A search over biaxial strain in its plane for a chosen band gap of PbSnS2 (single layer)

For PbSnS2 (single layer), the question was at which biaxial strain in its plane its band gap would equal 2.711 eV, to within 0.010 eV. Runs with GLLB-SC in GPAW were made to answer it. These calculations were based on structures that had earlier been relaxed with PBE. The calculations were restricted to the settings -0.75, 0, +0.75 and +1.5 %, and no other values were accessible.

The first run, at 0 %, gave 2.520 eV. The value lay below the target, but one run did not indicate the direction of change. A second run at +0.75 % gave 2.634 eV. A linear estimate from the last two runs put the target at about +1.26 %, so the next run was made at the nearest available setting, +1.5 %. It gave 2.709 eV. Since this fell within the tolerance, the search stopped after three runs.